At which share of Ca replaced by Sn does Ca2Ta2O7 (Fd-3m) reach a lattice parameter a of 10.51 Å, within 0.01 Å? We settle this with PBEsol calculations done in CP2K. The available settings are 0, 25, 50, 75 and 100 %, and any answer must come from this list.

At 25 %, the starting point, the result is 10.45 Å. The result falls short of the target, but one run alone cannot show which way to move. We therefore ran 50 %, which gives 10.51 Å. That result falls inside the tolerance, and the search ends after two runs.